Finding the biaxial strain in the (001) plane at which Mg3BN3 (P4/mmm) reaches the wanted band gap

To see where the band gap of Mg3BN3 (P4/mmm) comes to 0.22 eV within 0.02 eV, I varied the biaxial strain in the (001) plane and calculated each case with LDA in GPAW 26.7.0. Runs are possible only at -2, -1, 0 and +1 %.

At 0 %, the first result was 0.28 eV. The value was above the target. Since a single run doesn't show the direction, I made a second one at -1 %, which gave 0.39 eV. A straight line through the last two runs reaches the target at about +0.5 %. The nearest setting I could use was +1 %, and it gave 0.19 eV. I ended without a setting that works. 0 % and +1 % are adjacent settings whose results bracket 0.22 eV, yet both miss the tolerance. +1 % comes closest at 0.19 eV, and interpolating linearly puts the target near +0.7 %.